**Searching crystals that contain manganese for a given shear modulus**

Here the search is over 10 crystals that contain manganese for a shear modulus of 61.8 GPa, allowing 4.0 GPa. The calculations are done one at a time with PET-OMat-S in UPET 0.3.1.

Earlier calculations give the volume per atom for every candidate, listed below.

```
candidate     structure  volume per atom (Å³)
Mn5Mo3           P4/mmm                 13.05
MnCdS2             C2/m                 19.29
MnCu2SnSe2S2    P-42_1m                 22.29
MnSiO4             Cmmm                  8.83
MnFeB            P4/nbm                  8.88
Mn2CoNi          P4/mmm                 12.05
MnFe2Ni12Pd        R-3m                 11.34
MnFe6NiPt2         P4mm                 12.27
Ti2MnSnO6            R3                 11.94
MgSc4MnSe8        F-43m                 25.06
```

Earlier results for crystals that contain manganese suggest that a larger volume per atom usually goes with a lower shear modulus, and we use that to guide the choice.

1. For the first calculation I took MnCdS2. The result is 20.2 GPa.
2. That falls short, so the next candidate is Mn5Mo3, with a smaller volume per atom of 13.05 Å³. Its result is 58.9 GPa.

This crystal matches the target within tolerance, which ends the search.